### Looking for the right volume per atom among crystals of three elements

The search here runs through 14 crystals of three elements, looking for a volume per atom of 7.77 Å³ within 0.60 Å³. Each candidate is calculated in turn with PBE+D4, using CP2K.

The table below lists the mean atomic mass of each candidate, known beforehand.

| candidate | structure | mean atomic mass (u) |
|---|---|---|
| BaLiCl3 | cubic perovskite | 50 |
| Zn2CdSe3 | I-4m2 | 80 |
| Al5Ga3N8 | P-4 | 29 |
| Ga3SbAs2 | I-4m2 | 80 |
| GaIn2As3 | P3m1 | 87 |
| SbPO4 | P2_1/m | 36 |
| AlBN2 | P-4m2 | 16 |
| Al2AsP | Cm | 40 |
| Cd3HgS4 | Pm | 83 |
| Na5In3O4 | I4/mmm | 44 |
| ZnCdTe2 | P3m1 | 108 |
| GaAlP2 | P-4m2 | 40 |
| Zn3CdSe4 | Amm2 | 78 |
| Na2CO3 | C2/m | 18 |

Previous results offer a hint for crystals of three elements: where the mean atomic mass is higher, the volume per atom is mostly larger too. The first candidate is Ga3SbAs2, and its volume per atom comes out as 24.83 Å³. Too high, then. Next is AlBN2, whose mean atomic mass of 16 u is lower, and it yields 8.01 Å³. This is the crystal the search was looking for, found after two runs.